### Target volume per atom of SiGeO4 (I4_1md): search over strain along [001] under uniaxial stress

Runs with PBEsol+D3(BJ) in GPAW determine at which strain along [001] under uniaxial stress the volume per atom of SiGeO4 (I4_1md) comes to 8.661 Å³, within 0.006 Å³. No settings other than -2, -1, 0, +1 and +2 % are available for runs.

The first run, at -2 %, gives 8.552 Å³. The current value is too low. It is known that stretching a crystal usually gives it more volume. The next setting is therefore -1 %, giving 8.581 Å³. By a straight line through the last two runs, the target lies near +1.8 %. At +2 %, the nearest available setting, the result is 8.672 Å³. The results at -1 % and +2 % bracket the target. At +1 %, between them, the result is 8.642 Å³. No available setting gives 8.661 Å³ within the tolerance. It falls between the results for +1 % and +2 %, and the closer of these is +2 %, with 8.672 Å³. Linear interpolation suggests about +1.6 %.